Screening crystals that contain germanium for a target band gap

Search among 12 crystals that contain germanium for a band gap of 4.7 eV, tolerance 0.1 eV. Method: MS1 in VASP, one candidate per run.

The table lists the volume per atom for each candidate, from earlier calculations.

```
candidate   structure  volume per atom (Å³)
Ca3GeO          Pm-3m                21.558
GeO2           rutile                 9.374
Ca6SiGeO2      P4/mmm                21.417
GeO2             Pa-3                 8.705
Ir3Ge          I4/mcm                13.915
Si3GeO8          Pmmm                 8.226
SiGe3N4O2          P1                13.306
Si9Ge             I-4                20.437
GeSn3O8          Pmmm                11.606
MgGeAs2         I-42d                24.991
Si3GeSn2N8         Cc                12.749
Hf3GeO8          Pmmm                11.787
```

The choice follows a trend seen in earlier results. For crystals that contain germanium, those with a larger volume per atom mostly have a smaller band gap.

1. Run 1 is Ca6SiGeO2. The band gap comes out at 0.4 eV.
2. Too low, so we look for a smaller volume per atom. Si3GeO8 has 8.226 Å³. It gives 4.7 eV.

This crystal fits the target 4.7 eV. The search ends here, after two runs.